## Finding the biaxial strain in the (001) plane that gives K2S3 (Cmc2_1) the wanted volume per atom

Here the target is a volume per atom of 26.79 Å³ for K2S3 (Cmc2_1), within 0.10 Å³, and the quantity we vary is the biaxial strain in the (001) plane. Calculations are done with r2SCAN+D3(BJ)-ATM in the unnamed code. Keep in mind that calculations are available only at -3, -1.5, 0, +1.5 and +3 %, so the answer has to be one of these settings.

We start at 0 % and obtain 26.47 Å³. So far the result is too low. Recall that stretching a crystal usually gives it more volume. Following that, we try +1.5 % next and obtain 26.97 Å³. Between 0 % and +1.5 % there is no further setting to try, and neither of them is within the tolerance of the target, which lies between their results. The best we can report is +1.5 %, giving 26.97 Å³. If we draw a straight line between the two results, it crosses 26.79 Å³ near +1.0 %.